Of 9 films that contain mercury, which reaches a surface energy of 0.549 J/m², within 0.010 J/m²? Calculations with MACE-MPA-0+D3(BJ) in MACE 0.3.16 answer this, one candidate at a time. Earlier calculations provide the mean nearest-neighbour distance listed below for each candidate.

\begin{tabular}{lrrr}
\hline
candidate & crystal structure & film & mean nearest-neighbour distance (Å) \\
\hline
ZnHg4Te5(100) & I-4m2 & 9.3 Å & 2.744 \\
HgTe(100) & zinc blende & 6.9 Å & 2.798 \\
MgHgTeSe(11-20) & R3m & 9.0 Å & 2.648 \\
Hg5SeS4(100) & I-4m2 & 4.2 Å & 2.509 \\
HgS(110) & zinc blende & 4.2 Å & 2.490 \\
HgCdSe2(11-20) & P3m1 & 4.4 Å & 2.613 \\
MgHgO2(11-20) & P3m1 & 10.1 Å & 2.011 \\
Cd4HgTe5(100) & Imm2 & 7.0 Å & 2.797 \\
ZnHg2SeS2(11-20) & P3m1 & 8.3 Å & 2.448 \\
\hline
\end{tabular}

Within films that contain mercury, earlier results show mean nearest-neighbour distance and surface energy mostly moving in opposite directions, a larger mean nearest-neighbour distance with a lower surface energy. This guides the search.

The first candidate is HgS(110), with a surface energy of 0.305 J/m². The result lies below the target, so MgHgO2(11-20) is tried next, as its mean nearest-neighbour distance is smaller (2.011 Å). It gives 0.594 J/m². Too high. Next is a crystal with a larger mean nearest-neighbour distance: ZnHg2SeS2(11-20), at 2.448 Å. It gives 0.306 J/m². No candidate was found for the target of 0.549 J/m². The expected mean nearest-neighbour distance lies between 2.011 Å and 2.448 Å, as set by the results and the search rule, and no untried candidate has a value there. MgHgO2(11-20) came closest, with 0.594 J/m².